This search seeks the pressure at which the density of Pb6SeS5 (C2/m) equals 8.78 g/cm³ within 0.04 g/cm³, computed with PBEsol in GPAW. The accessible settings are restricted to 0, 2, 4 and 8 GPa.

At 0 GPa, the result is 7.87 g/cm³. Because pressure raises the density, a value that is too low points to 2 GPa. It gives 8.13 g/cm³.

A linear estimate from the last two runs points to about 7.0 GPa. We run the nearest setting, 8 GPa, and obtain 8.77 g/cm³. This satisfies the tolerance, and the search is complete after three runs.